How the lattice parameter c of Ni2HN (P-4m2) responds to pressure

The aim is to find the pressure at which the lattice parameter c of Ni2HN (P-4m2) reaches 4.7230 Å, within 0.0040 Å. Calculations with PBE in SIESTA answer this. Runs were possible only at the settings 0, 4, 8 and 16 GPa.

A first calculation at 0 GPa returns 4.7420 Å.

The value obtained so far is too high. Since pressure usually shortens the lattice parameters, the search moves to 4 GPa. This run gives 4.7223 Å.

The result falls within the tolerance. In total, the search took two runs.